At which biaxial strain in the (001) plane does the mean nearest-neighbour distance of Fe2CoNi (P4/mmm) reach 2.4551 Å, within 0.0004 Å? This is answered by calculations with PBE in VASP. The possible settings for a run are limited to -2.25, -1.5, -0.75 and 0 %, so the answer has to be found among these values.

We begin at 0 %, which yields 2.4633 Å. The present result is too high, and stretching a crystal usually moves its atoms apart. This points to -1.5 % as the next setting. There the value comes out at 2.4574 Å. A linear estimate from the last two points puts the target near -2.08 %, so the run is made at -2.25 %, the closest setting available, and gives 2.4551 Å. With this the target of 2.4551 Å is met within the tolerance, and the search is complete.

For reference, every run from the steps above is collected here in the order it was made.

```
strain (%)	mean nearest-neighbour distance (Å)
0	2.4633
-1.5	2.4574
-2.25	2.4551
```